## Adjusting biaxial strain in the (0001) plane to reach a target density in InAgAsCl (P3m1)

The question is at which biaxial strain in the (0001) plane the density of InAgAsCl (P3m1) reaches 4.909 g/cm³, within 0.010 g/cm³. Calculations with r2SCAN+rVV10 in VASP are used to answer it. Only the settings -2, -1, 0, +1 and +2 % were available for the calculations.

A first calculation was made at 0 %. It gave 5.010 g/cm³.

Since the value so far is too high and stretching a crystal usually lowers its density, the search continued with +1 %. This run gave 4.958 g/cm³.

A linear estimate from the last two results places the target near +1.9 %. The run at +2 %, the closest setting available, gave 4.908 g/cm³.

The target is thus met within the tolerance, and the search concludes.